Selecting one of the crystals that contain magnesium by band gap

The aim was to find, among 11 crystals that contain magnesium, one whose band gap is 2.76 eV to within 0.10 eV. I used PBE in CP2K and calculated one candidate at a time. The known mean atomic mass of the candidates is as follows.

| candidate | mean atomic mass (u) |
|---|---|
| Mg2HfTiO6 (R3m) | 37 |
| Mg2Cd4PdPt (Pmm2) | 100 |
| MgSn3PbTe2Se3 (Cm) | 108 |
| MgZnGeSe4 (C2/m) | 68 |
| MgH2 (rutile) | 9 |
| MgSeO4 (Cmcm) | 28 |
| MgSnSeS (R3m) | 64 |
| MgZrTa2O8 (Cm) | 50 |
| MgGe2SnSb4 (Cm) | 97 |
| LuYMg (C2) | 96 |
| MgMnC2O6 (R-3) | 20 |

I relied on a trend seen in earlier results for crystals that contain magnesium: where the mean atomic mass is higher, the band gap mostly falls.

A first run for MgGe2SnSb4 gives 0.00 eV. Too low, so I looked for a lower mean atomic mass and took MgSeO4 (28 u). The result is 2.55 eV. A straight line through the last two results puts the target at a mean atomic mass of about 22 u. Of the remaining candidates, MgMnC2O6 comes nearest, at 20 u. It gives 2.75 eV. So this is the crystal that the search was meant to find, reached after three runs.